To find the biaxial strain in the (11-20) plane at which the in-plane stress of CdS (wurtzite) comes to 0.9 GPa (within 0.2 GPa), I did a series of PBEsol calculations with VASP. Runs are possible at -2.4, -1.2, +1.2 and +2.4 % and at no setting in between.

The run at -1.2 % came first, with -0.9 GPa. With the current value too low, and given that more stretching needs more tensile stress, the sensible next step was +1.2 %. It produced 1.0 GPa. This lands close enough to the target of 0.9 GPa, and the search ended after two runs. Interpolating between the runs, exactly 0.9 GPa would be reached at about +1.07 %.